## Screening crystals that contain carbon for a chosen effective hole mass

The question is which of 9 crystals that contain carbon has an effective hole mass of 1.7 mₑ, within 0.1 mₑ. The effective hole mass is calculated with PBEsol in SIESTA 5.4.2, one candidate at a time. The calculations start from structures relaxed earlier with r2SCAN. For each candidate the band gap is known from earlier calculations and appears in the following table.

| candidate | band gap (eV) |
|---|---|
| ScGa3C3 (P6_3/mmc) | 0.30 |
| ZrSi3C4 (P3m1) | 0.66 |
| HfSi3C4 (P3m1) | 0.81 |
| Si4SnC5 (P3m1) | 0.64 |
| Si4GeC5 (P3m1) | 1.57 |
| CdCO3 (R-3c) | 2.76 |
| SrCO3 (R-3c) | 4.65 |
| La2C2BrN4Cl (Pm) | 3.19 |
| ScIn3C3 (P6_3/mmc) | 0.49 |

Among crystals that contain carbon, a larger band gap has mostly come with a larger effective hole mass in earlier results, which guides the selection.

Starting with Si4SnC5, the result is 0.6 mₑ.

The result is too low, which points to a larger band gap. The next candidate is therefore Si4GeC5, with a band gap of 1.57 eV, and it gives 0.6 mₑ.

This result is too low, so a crystal with a larger band gap is taken next: CdCO3, with a band gap of 2.76 eV. It gives 1.7 mₑ.

This crystal is therefore the one sought, found after three runs.